### A worked example: share of As replaced by Sb and the lattice parameter a of AlAs (zinc blende)

Here we search for one setting. What share of As replaced by Sb brings the lattice parameter a of AlAs (zinc blende) to 6.1643 Å? We accept any result within 0.0200 Å. The runs use Quantum ESPRESSO 7.5 with PBEsol. Runs are possible at 0, 25, 50, 75 and 100 %, and at no other setting.

We start at 0 %. The result is 5.6794 Å. We started at the extreme setting. The value was too low. So we can only move in one direction, and 50 % comes next. It gives 5.9168 Å.

The last step went the right way, but not far enough. So we go further, to 100 %. It gives 6.1543 Å. This is close enough to the target of 6.1643 Å. We stop here.